## Finding the strain along [0001] under uniaxial stress that gives AlAgO2 (P6_3/mmc) a chosen maximum zone-centre phonon frequency without LO shift

For AlAgO2 (P6_3/mmc), the maximum zone-centre phonon frequency without LO shift should reach 790.6 cm⁻¹, within 1.0 cm⁻¹. The task is to find the strain along [0001] under uniaxial stress at which this happens. Each run is an r2SCAN calculation in the unnamed plane-wave code. The set of possible settings is 0, +1, +2 and +3 %, and no others can be run.

The search begins at 0 %. Here the result is 806.9 cm⁻¹. A value above the target at the end of the range leaves only one direction open. The run with +2 % comes next and gives 790.9 cm⁻¹. This is within the tolerance. The search is complete.